Selecting from crystals that contain germanium by refractive index

Candidates from 10 crystals that contain germanium are calculated one by one with PBEsol in the unnamed code until one has a refractive index of 3.690 within 0.040. Previously calculated band gaps of the candidates are given in the table below.

```
candidate  structure  band gap (eV)
Ge3SnO8           C2           2.79
SiGeSn2O8      I-4m2           1.65
ThGeO4        I4_1/a           4.07
SiGeO4            P1           4.33
HfGe3O8        P-42m           1.70
Si13Ge            R3           0.46
Si7GeC8           Pm           1.90
TiGeO4         F-43m           4.42
HfGe2N4        I-42d           2.65
Sr2SiGeN4        I-4           3.40
```

The choice uses the trend found earlier for crystals that contain germanium: a larger band gap mostly comes with a lower refractive index.

SiGeO4 comes first and gives 1.499. This is too low, so a crystal with a smaller band gap follows: Si13Ge (0.46 eV), which gives 3.680. This is the crystal sought, and the search ends.